To find a crystal among 11 crystals that contain nitrogen whose band gap equals 4.19 eV within 0.10 eV, we calculated the band gap candidate by candidate using vdW-DF-cx in SIESTA 5.4.2. The structures entering the calculations were taken from an earlier relaxation with PBEsol. As a guide to the search, the table below lists the mean atomic mass of each candidate, which is already known.

| candidate | structure | mean atomic mass (u) |
|---|---|---|
| CaPCN | R3m | 24.27 |
| Si3N4 | P6_3/m | 20.04 |
| Al4GaInN6 | Cm | 31.38 |
| YScAlN3 | P3m1 | 33.81 |
| Sc4AlInN6 | Cm | 33.81 |
| TiTaN2 | Amm2 | 64.21 |
| Ti4CN | I-4m2 | 36.25 |
| Ti2CrN3 | C2/m | 31.63 |
| Zr2HfCN2 | P3m1 | 66.83 |
| NbNO | P2_1/c | 40.97 |
| HfNb3N4 | R-3m | 64.15 |

Earlier results for crystals that contain nitrogen show that those with a higher mean atomic mass mostly have a smaller band gap, and this trend guided the choice among the candidates.

The search started with TiTaN2, whose band gap comes out as 0.00 eV. The value falls short of the target, and we therefore selected CaPCN, whose mean atomic mass of 24.27 u is lower. Its calculation gives 1.41 eV. This is below the target, so we turned to a crystal with a lower mean atomic mass, namely Si3N4 (20.04 u), which gives 4.14 eV. This candidate is accordingly the crystal in question, which brought the search to an end.